At which share of Hf replaced by Sn does the lattice parameter c of Hf3GeO8 (P-4m2) reach 8.7992 Å, within 0.0040 Å? Calculations with MACE-MPA-0 in MACE 0.3.16 answer this. The available settings are 0, 33.3, 66.7 and 100 %, and no other values can be run.

A first run is made at 100 %, and it gives 8.8128 Å.
Next comes 33.3 %, which gives 8.7568 Å. It is chosen because the first run, made at the extreme setting, gave a value that was too high, so only settings on the opposite side are left to try.
The results at 33.3 % and 100 % enclose the target. A run at 66.7 %, in between, gives 8.7980 Å.
The search is therefore complete after three runs, with the result within the tolerance.
If we interpolate between the runs, exactly 8.7992 Å corresponds to about 69.4 %.